## Crystals of space group Pmmm: screening for a target volume per atom

Which of 10 crystals of space group Pmmm has a volume per atom of 13.7 Å³, within 0.5 Å³? We calculate the volume per atom one candidate at a time with PET-OMAD-S in UPET. The following table gives the known mean atomic mass for each candidate.

```
candidate   mean atomic mass (u)
Sn6Te3SeS2                103.18
LiLaGeP2                   56.09
ZrTi3Si4                   43.40
NbPtSi2                    86.04
YTaB4                      52.18
YNbB4                      37.51
Ta2ZnSn                   136.50
YVB4                       30.51
Al5Ag                      40.46
Hg4TeSeS2                 134.13
```

The choice follows a trend from earlier results for crystals of space group Pmmm: where the mean atomic mass is higher, the volume per atom is mostly larger. The first candidate is YVB4, and its volume per atom comes out at 9.7 Å³. The last value lies below the target, so the next candidate needs a higher mean atomic mass. We choose LiLaGeP2 (56.09 u), which gives 18.7 Å³. A linear estimate from the last two results suggests a mean atomic mass of roughly 41.88 u. The closest remaining candidate is Al5Ag, with 40.46 u, whose calculation yielded 16.2 Å³. Too high. We therefore turn to YNbB4, whose mean atomic mass is lower at 37.51 u, and obtain 10.3 Å³. With four runs complete, we find no crystal that meets the goal of 13.7 Å³. The data and the guiding rule call for a mean atomic mass from 37.51 u to 40.46 u, and no untried candidate lies in that window. The closest we get is 16.2 Å³, for Al5Ag.